Finding the biaxial strain in the (0001) plane that gives WMo3Te6Se2 (P3m1) the wanted volume per atom

We look for the biaxial strain in the (0001) plane at which WMo3Te6Se2 (P3m1) has a volume per atom of 24.28 Å³, within 0.09 Å³, and run r2SCAN+rVV10 calculations in the unnamed code to find it. The workflow accepts only -2.4, -1.2, 0, +1.2 and +2.4 % as settings, so the answer has to come from this list.

We start at −2.4 % and get 23.47 Å³. With the value too low, we turn to −1.2 %, because stretching a crystal usually gives it more volume. This run gives 23.91 Å³. A straight line through the last two points meets the target at roughly −0.2 %. At 0 %, the nearest setting, we get 24.34 Å³. That is close enough to the target of 24.28 Å³, and the search ends.